The lattice parameter a of Zr4GeO10 (I4/mmm) should come to 3.477 Å, within 0.003 Å. The pressure that achieves this is sought with PET-OMAD-S in UPET 0.3.1. Runs are possible only at 0, 4, 8, 12 and 16 GPa.

At 0 GPa, the first result is 3.545 Å.
So far the result is too high, and pressure usually shortens the lattice parameters. That points to 8 GPa, which gives 3.508 Å.
A straight line through the last two runs reaches the target near 14.7 GPa. The nearest available setting is 16 GPa, which gives 3.475 Å.
This lies within the tolerance. Done in three runs.

For reference, the runs in the order they were carried out:

| pressure (GPa) | a (Å) |
|---|---|
| 0 | 3.545 |
| 8 | 3.508 |
| 16 | 3.475 |